This search covers 15 crystals that contain indium. It seeks an elastic constant C12 of 82 GPa (tolerance 4 GPa) and calculates it with SevenNet-0 in SevenNet 0.13.0 for one candidate at a time.

Candidates and their formation energy, known from earlier calculations:

| candidate | formation energy (eV/atom) |
|---|---|
| Al4InN5 (R3m) | -1.059 |
| In2CS (R3m) | 0.252 |
| Sc2AlInN4 (P4/mmm) | -1.105 |
| Al2Ga3InN6 (P3m1) | -0.680 |
| YScAlInO6 (R3) | -2.818 |
| Zr3AlIn2 (P4/mmm) | -0.403 |
| GaIn6N7 (R3m) | 0.002 |
| AlIn2As3 (P3m1) | -0.303 |
| In3Co (P6_3/mmc) | 0.234 |
| In2PTe (R-3m) | -0.152 |
| KIn2AgSe2 (P-3m1) | -0.570 |
| LiTi2InO6 (R3) | -2.587 |
| In2SbP (P4/mmm) | 0.081 |
| InAuSn (P4/nmm) | -0.215 |
| BaInH3 (cubic perovskite) | -0.136 |

Among crystals that contain indium, a higher formation energy has mostly gone with a lower elastic constant C12 in earlier results, and the choice follows this.

The first candidate is AlIn2As3. Its elastic constant C12 comes out at 37 GPa. To bring the value up, Al4InN5 follows, whose formation energy of -1.059 eV/atom is lower. Result: 121 GPa. The last two results, on a straight line, call for a formation energy near -0.708 eV/atom. Al2Ga3InN6 comes closest with -0.680 eV/atom and gives 127 GPa. The rule of thumb fails for Al2Ga3InN6, whose result moved off target. Since formation energy is not all that counts, more candidates follow. We are above the target, so the next crystal should have a higher formation energy. Zr3AlIn2 fits, with -0.403 eV/atom, and gives 86 GPa. This is the crystal the search was for, and no further candidate is checked.